**Search among crystals that contain tin for a target formation energy**

The question was which of 13 crystals that contain tin came to a formation energy of -2.29 eV/atom, within 0.09 eV/atom. Candidates were calculated one after the other with r2SCAN+D3(BJ)-ATM in the unnamed plane-wave code. Known beforehand, the mean atomic mass of each candidate is listed below.

| candidate | structure | mean atomic mass (u) |
|---|---|---|
| Si4GeSnO12 | C2 | 27.5 |
| ZnSnAsP | R3m | 72.5 |
| SnSiO4 | P-42_1m | 35.1 |
| SiGeSn2O8 | I-4m2 | 38.8 |
| Mg3ZnSiSnO8 | R3m | 29.5 |
| Ba3Sn2Te7 | I4/mmm | 128.6 |
| Mo3SnS8 | Imm2 | 55.3 |
| Cu3Au4PdSn4 | C2/m | 130.0 |
| ZnSn3O4 | Pmm2 | 60.7 |
| CaCdSn2P4 | I-4 | 64.2 |
| SiGeSn2O8 | Imm2 | 38.8 |
| K2La2ZrSn3O12 | I4mm | 49.8 |
| ZnAg2SnS4 | Pmn2_1 | 66.0 |

For crystals that contain tin, earlier results showed mean atomic mass and formation energy rising together: where the mean atomic mass was higher, the formation energy was mostly higher as well. The candidates were chosen accordingly.

The search began with CaCdSn2P4. Result: -0.35 eV/atom. Since the value was too high, the next candidate needed a lower mean atomic mass. Si4GeSnO12, at 27.5 u, was run and gave -2.56 eV/atom. A linear estimate gave a mean atomic mass of about 32.0 u for the target. Among the remaining crystals, Mg3ZnSiSnO8 (29.5 u) came nearest. It gave -2.54 eV/atom. The last result was below the target. Next was SiGeSn2O8 (Imm2), chosen for its higher mean atomic mass of 38.8 u, and it gave -2.06 eV/atom. Fitting a straight line to the last two results pointed to a mean atomic mass of about 34.3 u. Next was SnSiO4, with 35.1 u, the nearest available. Result: -2.30 eV/atom. The value fell within the tolerance, so the search ended with this crystal.